We look among 13 crystals of four elements for one whose transverse speed of sound is 1.595 km/s, to within 0.100 km/s. Each candidate is calculated separately with SevenNet-l3i5 in SevenNet.

Earlier calculations give the volume per atom for each candidate, as follows.

| candidate | structure | volume per atom (Å³) |
|---|---|---|
| La2TeSO2 | C2/m | 21.598 |
| SrHf2PbO6 | P4/mmm | 14.278 |
| TiCr4CN4 | P3m1 | 8.598 |
| K2Na2I2O | I4/mmm | 32.391 |
| Mg2Ga3InO8 | R-3m | 11.406 |
| Co2NiRuSi8 | P4/mmm | 13.464 |
| FeNiRu2Si8 | R3m | 13.907 |
| CsRb3K2Br6 | Cmmm | 36.908 |
| Ba2HfNbO6 | P4/mmm | 14.624 |
| LuTa2InO8 | P2 | 12.619 |
| Cd7Te2Se2S3 | Imm2 | 29.846 |
| CoW3Si6Ge2 | C2/m | 13.754 |
| Ti2WMoC4 | C2/m | 10.305 |

For crystals of four elements, earlier results point one way: a larger volume per atom mostly comes with a lower transverse speed of sound. The choice of candidate follows this.

Starting with La2TeSO2, we get a transverse speed of sound of 2.225 km/s. The result is above the target, so we move to a larger volume per atom. K2Na2I2O has 32.391 Å³ and gives 1.566 km/s. This is the crystal that was sought, with a value matching 1.595 km/s.